### Finding the right pressure for the band gap of CaMg2As2 (P-3m1)

Our aim was to tune the pressure until the band gap of CaMg2As2 (P-3m1) came within 0.006 eV of 1.941 eV. All runs were done in VASP with G0W0@PBE. We did not relax the structures in this step. They had already been relaxed with PBEsol. The runs were limited to 0, 1, 2, 3 and 4 GPa, so no other settings were available to us.

The run at 0 GPa comes out at 2.011 eV. The value from the first run, at the extreme setting, was too high. With only one direction left to go, we moved on to 2 GPa. This run gave 1.957 eV. Following a straight line through the two latest points, the target should be at roughly 2.6 GPa. At 3 GPa, the closest setting available, we get 1.929 eV. The target of 1.941 eV lies between the results for 2 GPa and 3 GPa, which are neighbouring settings, but neither result is within the tolerance. The closest one is 3 GPa with 1.929 eV. A straight line between the two results would reach the target at about 2.6 GPa.